Calculations (rVV10, the unnamed code) are used to find at which biaxial strain in the (0001) plane the density of W2TeSe3 (P3m1) equals 8.59 g/cm³, to within 0.04 g/cm³. No settings other than -3, -1.5, 0, +1.5 and +3 % can be run.

The first run is made at 0 %. Result: 8.97 g/cm³. The value so far is too high. Since stretching a crystal usually lowers its density, the next setting was taken on the side this indicates: +1.5 %, which gave 8.77 g/cm³.

A straight line through the last two runs reaches the target at about +2.8 %. The nearest available setting, +3 %, gives 8.58 g/cm³. This meets the target of 8.59 g/cm³ within the tolerance. No further runs were made.